Biaxial strain in the (0001) plane needed for a chosen volume per atom in NbWSe2S2 (P3m1)

We look for the biaxial strain in the (0001) plane at which NbWSe2S2 (P3m1) has a volume per atom of 18.020 Å³. A deviation of up to 0.040 Å³ is accepted. Each run is an LDA calculation with GPAW. Runs can be done at -2.4, -1.6, -0.8 and 0 % and nowhere else. Any answer has to come from one of these settings.

Starting point: 0 %. This gives 18.727 Å³. The last result is too high. The relevant physics is that stretching a crystal usually gives it more volume. −1.6 % lies on the side this suggests. Its result is 18.243 Å³. The last two runs suggest, by a straight line, a setting of about −2.34 %. The closest we can use is −2.4 %. It gives 18.007 Å³. This value is close enough to the target of 18.020 Å³. The search took three runs.

All runs from this page are collected here. They appear in the order they were made.

| strain (%) | volume per atom (Å³) |
|---|---|
| 0 | 18.727 |
| −1.6 | 18.243 |
| −2.4 | 18.007 |